## Selection by transverse speed of sound within crystals that contain indium

Among 13 crystals that contain indium, a crystal is sought whose transverse speed of sound lies within 0.100 km/s of 3.683 km/s. The transverse speed of sound is obtained candidate by candidate from SevenNet-0 calculations in SevenNet 0.13.0.

The volume per atom of each candidate is known from earlier calculations and is listed below.

| candidate | structure | volume per atom (Å³) |
|---|---|---|
| In2SeS | Pmn2_1 | 26.9 |
| ScAlGaInO6 | Cm | 12.1 |
| NaInF4 | R-3m | 13.4 |
| In4SbAsP2 | P-42m | 29.6 |
| GaIn3As4 | P-43m | 28.1 |
| Al3InO6 | R3 | 9.7 |
| Sc4InN5 | Immm | 11.8 |
| GaInAg2Se4 | P222_1 | 27.4 |
| InFeO3 | R-3 | 11.9 |
| Mg2GaIn3O8 | R-3m | 12.7 |
| ScIn3O6 | R3 | 13.0 |
| AlGa3In2Sb6 | P3m1 | 32.2 |
| AlGa3In2N6 | P1 | 12.8 |

The choice among the candidates draws on earlier results for crystals that contain indium, in which those with a larger volume per atom mostly have a lower transverse speed of sound. The first candidate is ScIn3O6, whose transverse speed of sound comes out as 3.014 km/s. Because the result is too low, a candidate with a smaller volume per atom followed, namely Al3InO6 with 9.7 Å³. The calculated value is 4.397 km/s. A straight line through the last two results places the target at a volume per atom of about 11.4 Å³. Of the remaining candidates, Sc4InN5 comes nearest, at 11.8 Å³, and it gave 4.347 km/s. The result lies above the target. Accordingly, AlGa3In2N6 was selected, whose volume per atom of 12.8 Å³ is larger. Its calculation yielded 3.617 km/s. As this agrees with the target of 3.683 km/s, the crystal in question is the one sought, found after four runs.